We search for the biaxial strain in the (100) plane that brings the density of Fe6CoPt (P4/mmm) to 10.54 g/cm³, within 0.02 g/cm³, using EAM calculations in LAMMPS 22 Jul 2025. Runs can be made at -0.8, 0, +0.8 and +1.6 % and at no other settings.

At 0 %, the first run yields 10.64 g/cm³.

The current value is too high, and stretching a crystal usually lowers its density. The search therefore moves to +1.6 %, which yields 10.43 g/cm³.

A straight line through the last two runs reaches the target at about +0.76 %. The nearest available setting, +0.8 %, gives 10.53 g/cm³.

With the target of 10.54 g/cm³ met within tolerance, no further run is needed. The search took three runs.